We search 15 crystals of space group P3m1 that contain nitrogen for one whose formation energy equals -0.4775 eV/atom within 0.0600 eV/atom. Each candidate requires a calculation with PBEsol, carried out in VASP.

Values of the volume per atom from earlier calculations are available for all candidates and are listed below.

```
candidate,volume per atom (Å³)
In2AsN,21.26
Y2ScAl3N6,13.37
ZrTiN2,10.57
In3PN2,18.37
Al3AsPN,17.56
V2WCN2,9.12
Co2NCl,12.27
Al2In2As3N,21.99
TaNb2N3,12.84
TiWN,11.94
HfVCN,10.12
In4AsN3,18.10
Ga3In2AsN6,13.25
Ti4WCN4,9.82
Al3InN4,11.65
```

Earlier results for crystals of space group P3m1 that contain nitrogen show that those with a larger volume per atom mostly have a higher formation energy. This guides the choice of the next candidate.

For Al2In2As3N, taken first, the result is -0.2067 eV/atom. This is too high, so a crystal with a smaller volume per atom is chosen next: In3PN2, with a volume per atom of 18.37 Å³. It gives 0.0452 eV/atom. This departs from the rule of thumb: In3PN2 lies further from the target. The volume per atom is thus not the only factor, and the search proceeds. Since the value lies above the target, Y2ScAl3N6 follows, with its smaller volume per atom of 13.37 Å³. It yields -1.3797 eV/atom. A straight line through the last two results puts the target at a volume per atom of about 16.54 Å³. Of the remaining candidates, Al3AsPN comes nearest (17.56 Å³), and it gives -0.4967 eV/atom. The target is met by Al3AsPN, which gives -0.4967 eV/atom.